### Finding the biaxial strain in the (001) plane at which TaNbRu2 (P4/mmm) reaches a target density of states near the Fermi level

Here the task is to tune the biaxial strain in the (001) plane until the density of states near the Fermi level of TaNbRu2 (P4/mmm) is 0.85 states/eV per atom, within 0.01 states/eV per atom. The runs are done with optB88-vdW in VASP 6.6.1. Keep in mind that runs exist for -1.6, -0.8, 0, +0.8 and +1.6 % only.

The first run, at 0 %, gives 0.91 states/eV per atom. Too high so far. Since one run says nothing about the direction, we add a run at +1.6 %. It gives 0.97 states/eV per atom. A linear estimate based on the last two runs points to about -1.60 %. We take the nearest available setting, -1.6 %, which gives 0.85 states/eV per atom. This is within the tolerance, so the search ends here.